# Which strain along [010] under uniaxial stress gives the target density in HfTi3C2N2 (Pmm2)

The question is what strain along [010] under uniaxial stress brings the density of HfTi3C2N2 (Pmm2) to 7.77 g/cm³, give or take 0.01 g/cm³. It is settled by GFN1-xTB calculations in tblite 0.8.0. The choice is restricted to -3, -1.5, 0, +1.5 and +3 %.

The first run, at 0 %, gives 7.83 g/cm³.

The value so far is too high. Since stretching a crystal usually lowers its density, the next setting is +1.5 %, on the side this points to. It gives 7.77 g/cm³. The result is within the tolerance. The search is complete after two runs.